A wanted band gap among crystals of space group Cm

Task: among 13 crystals of space group Cm, find one with a band gap of 4.983 eV, within 0.100 eV. I compute one candidate at a time, using PBE0@PBE in GPAW. I relaxed all crystal structures with r2SCAN before these calculations.

Each candidate with its known mean atomic mass:

```
candidate,mean atomic mass (u)
GaAlN2,31
Ge2Bi2Te3S2,112
Mg2Zn3CdO6,38
MgHg7O8,97
ZnGe2SnN4,48
MgZn7O8,38
Zn2Cd9HgS12,72
AlGa3InSb4As,91
MgCd7O8,59
Cd6TeSe5,100
Al4GaAs5,55
Zn2CdTe2Se,96
Cs3Mg3BrCl8,56
```

My choice follows earlier results for crystals of space group Cm, in which the band gap is mostly smaller where the mean atomic mass is higher.

1. I begin with Mg2Zn3CdO6 and get a band gap of 3.584 eV.
2. Below target. The next choice is GaAlN2, with a lower mean atomic mass of 31 u, giving 5.011 eV.

This is the crystal I was looking for.